Adjusting pressure to reach a set lattice parameter c for LiNiSO (R3m)

Search over the pressure for LiNiSO (R3m), target lattice parameter c 15.78 Å, tolerance 0.06 Å. Method PBEsol, program VASP. The calculations can be done at 0, 4, 8 and 16 GPa and at no other settings.

Starting at 0 GPa, the result is 16.49 Å. So far the value is too high. The next run uses 4 GPa, chosen because pressure usually shortens the lattice parameters. It gives 16.07 Å. Straight-line estimate: 6.8 GPa. Next run at the nearest available setting, 8 GPa. Result 15.78 Å. The target was 15.78 Å, and this result is within tolerance. Done.